I was looking for one among 12 crystals that contain aluminium with a formation energy of −0.510 eV/atom, to within 0.100 eV/atom. Each candidate was calculated in turn in GPAW using LDA. For each candidate, the mean nearest-neighbour distance from earlier calculations is shown in the table.

```
candidate,structure,mean nearest-neighbour distance (Å)
Al2In4B2Sb7As,Amm2,2.44
Al4CoNi2Ag,P4/mmm,2.48
Al4SbAs2P,Pm,2.43
Al2Si2O7,Fd-3m,1.80
CsYAl8,C2/m,2.73
Al2BiP,R-3m,2.63
Sr2TaAlO6,Fm-3m,2.06
AlCuPt,half-Heusler,2.44
AlGaIn4As6,P3m1,2.52
TiAl2Ag,P-6m2,2.75
AlGa4In3As8,Pm,2.47
Al2AsP,Pmc2_1,2.37
```

Among crystals that contain aluminium, earlier results showed mean nearest-neighbour distance and formation energy mostly rising together: a larger mean nearest-neighbour distance usually meant a higher formation energy. This guided the choice.

The search began with AlCuPt, for which I got −0.267 eV/atom.

Since the value was too high, I went for Al4SbAs2P, with a smaller mean nearest-neighbour distance of 2.43 Å. It came out at −0.396 eV/atom.

Too high, so I moved to a smaller mean nearest-neighbour distance and tried Al2AsP, whose mean nearest-neighbour distance is 2.37 Å. The result was −0.533 eV/atom.

Since that was close enough to −0.510 eV/atom, this crystal was the one sought.